Among 13 crystals that contain gallium, one with a band gap of 0.743 eV, within 0.060 eV, is sought. Candidates are calculated one at a time with r2SCAN+D3(BJ) in GPAW 26.7.0. The crystal structures had been relaxed beforehand with PBE. For all candidates, the mean atomic mass is known in advance:

```
candidate	mean atomic mass (u)
Al3Ga3Sb3AsP2 (P31m)	66.02
GaInN2 (Pmn2_1)	53.14
GaInP2 (P3m1)	61.62
SrGa2In2 (Imm2)	91.34
AlGa3O6 (R3)	33.21
Ga2S3 (R-3c)	47.13
GaSbP2 (P3m1)	63.36
AlGa2As3 (C222_1)	65.20
AlGaSbP (P3m1)	62.36
GaN (WC type)	41.87
AlGa2SbAs2 (I-4m2)	73.01
Al2Ga2P3N (Cm)	37.54
Ga6BiSbAs4 (Pmn2_1)	87.40
```

For crystals that contain gallium, earlier results show that a higher mean atomic mass mostly goes with a smaller band gap, and this guides the choice. The calculation for GaSbP2, taken first, yields 0.000 eV. Since the result is too low, GaInN2 is taken next, with its lower mean atomic mass of 53.14 u. It gives 0.662 eV. A linear estimate from the last two results places the target near a mean atomic mass of 51.89 u. The closest remaining candidate is Ga2S3 (47.13 u), which gives 0.756 eV. This is the crystal in question, and no further candidates need be examined.